### Finding the strain along [1-100] under uniaxial stress that gives SrZrPd2Bi2 (R3m) the uniaxial stress we want

We now use UPET 0.3.1 and PET-OMAD-S to find out at what strain along [1-100] under uniaxial stress the uniaxial stress of SrZrPd2Bi2 (R3m) comes to -0.4 GPa, allowing a tolerance of 0.1 GPa. Runs are possible at -1, -0.5, +0.5 and +1 %, and at no other settings in between or beyond these.

Our first calculation is at -1 %. The result is -0.9 GPa. With the value currently too low, we can use the fact that more stretching needs more tensile stress. This points us to +0.5 %, which gives 0.5 GPa. A straight line through the last two runs reaches the target at about -0.46 %. The nearest setting available is -0.5 %, which gives -0.4 GPa. That is close enough to the target of -0.4 GPa, and we can stop.